Finding a target density among crystals that contain zirconium

We looked for a crystal among 8 crystals that contain zirconium whose density is 4.643 g/cm³, within 0.100 g/cm³, calculating one candidate at a time using PBE+D3(BJ) in GPAW. For each candidate the mean atomic mass is already known. It is listed here.

```
candidate         mean atomic mass (u)
ZrHfTe2Se2 (Cm)                    114
ZrS2 (fluorite)                     52
ZrSnTe (P4/nmm)                    113
ZrVSe3S (P3m1)                      69
ZrHfS4 (P2/m)                       66
ZrHfBr3Cl5 (P1)                     69
ZrPbTe4 (Cmc2_1)                   135
ZrHfBr2N2 (Pmm2)                    76
```

Within crystals that contain zirconium, the mean atomic mass and the density have mostly risen together in earlier results: a higher mean atomic mass, a higher density. That helps decide where to look.

A first calculation for ZrHfBr2N2 yields a density of 5.982 g/cm³. Above the target, so the search turns to a lower mean atomic mass. For ZrS2, with a mean atomic mass of 52 u, the result is 4.350 g/cm³. The result lies below the target. We therefore moved to a higher mean atomic mass and tried ZrHfS4 (66 u), which gives 5.085 g/cm³. Result: none. Judging by the results so far and the search rule, the mean atomic mass of the wanted crystal should be between 52 u and 66 u. No candidate left to try has a mean atomic mass in that range. The best result, 4.350 g/cm³, belongs to ZrS2.